The volume per atom of Ac (fcc) depends on the share of Ac replaced by La. Using MACE-MPA-0 in MACE, we search for the setting that brings it to 41.01 Å³, within 0.40 Å³. The setup permits calculations at 0, 25, 50, 87.5 and 100 %, and no other values can be chosen.

A first calculation is made at 25 %. The result is 43.27 Å³.

This is too high. Since a single run does not show in which direction to proceed, a second run is made at 50 %. It gives 41.06 Å³.

This result lies within the tolerance of the target, and the search ends here.